## Finding the biaxial strain in the (001) plane at which AlAgSiS4 (I-4) reaches a wanted volume per atom

At which biaxial strain in the (001) plane does the volume per atom of AlAgSiS4 (I-4) reach 21.837 Å³, within 0.010 Å³? We answer this with r2SCAN+D4 calculations in the unnamed plane-wave code. Runs can be performed at -0.5, 0, +0.5 and +1 %, but not at any intermediate setting.

Starting at 0 %, we obtain 21.718 Å³. Given that stretching a crystal usually gives it more volume, we step from a result that is too low to +1 %. There we find 21.866 Å³.

With the target between the values at 0 % and +1 %, we run at +0.5 % and get 21.794 Å³. The target of 21.837 Å³ lies between the results for +0.5 % and +1 %, which are neighbouring settings, but neither is within the tolerance. The closest is +1 %, with 21.866 Å³. A straight line between the two results reaches the target at about +0.80 %.